Here we search 12 crystals that contain tin for one whose mean nearest-neighbour distance comes to 2.03 Å within 0.05 Å. Calculations with MACE-MPA-0 in MACE 0.3.16 are run for one candidate at a time. Here are the candidates with their mean atomic mass, which is known in advance.

```
candidate,mean atomic mass (u)
Mg2SiSnN4 (P2_1),31.4
Hf4TiSi2SnO16 (P-4m2),49.7
LaSn2 (Cmmm),125.4
Cd2GeSnAsP3 (Pc),73.0
Ge2SnPb3C2 (Pmm2),113.7
InCu2Au2Sn (I4mm),125.8
Rb2SnI6 (P2_1/c),116.8
ZrSnO4 (I4_1md),45.7
KLiSn4Br10 (I422),82.5
Zr3Hf4Sn (Pmm2),138.3
SnPbSeS (Pmm2),109.2
SnSb7 (R3m),121.4
```

To choose among the candidates, we relied on a trend seen in earlier results for crystals that contain tin: a higher mean atomic mass mostly goes with a larger mean nearest-neighbour distance. The calculation for Zr3Hf4Sn, the first candidate, gives 3.10 Å. That lies above the target, so we move to Hf4TiSi2SnO16, which has a lower mean atomic mass of 49.7 u. The calculation gives 1.82 Å. If the result changes linearly with the mean atomic mass through the last two points, the target lies at about 64.2 u. We therefore take Cd2GeSnAsP3, whose mean atomic mass of 73.0 u is the closest left, and get 2.46 Å. In all, three runs were made. Read together with the rule behind the search, their results put the mean atomic mass of the wanted crystal between 49.7 u and 73.0 u. No remaining candidate has a mean atomic mass in that range, so the search ends without a result. The closest was Hf4TiSi2SnO16, at 1.82 Å.